**Looking through crystals that contain copper for a wanted elastic constant C12**

The task is to pick out, from 9 crystals that contain copper, a crystal whose elastic constant C12 is 71 GPa within 5 GPa. Candidates are run one after another with r2SCAN in the unnamed plane-wave code.

Previously calculated formation energy per candidate:

```
candidate,formation energy (eV/atom)
ErYCu2 (Heusler),-0.353
Cs2AlCuBr6 (Fm-3m),-1.484
CuPtIrRu (P3m1),0.060
InCuO2 (P6_3/mmc),-1.328
AlCuIr (P3m1),-0.242
Cu2S (Pn-3m),-0.135
CuPt8 (I4/mmm),-0.061
Al3CuP2S2 (P-4m2),-0.854
CuIr2 (I4/mcm),0.408
```

For crystals that contain copper, a higher formation energy has mostly gone with a higher elastic constant C12 in earlier results. This guides the choice here.

The first crystal calculated is ErYCu2, giving 51 GPa.

The value is too low, so the next pick has a higher formation energy. Cu2S, with -0.135 eV/atom, gives 71 GPa.

Match found: this is the crystal that was looked for. Search closed.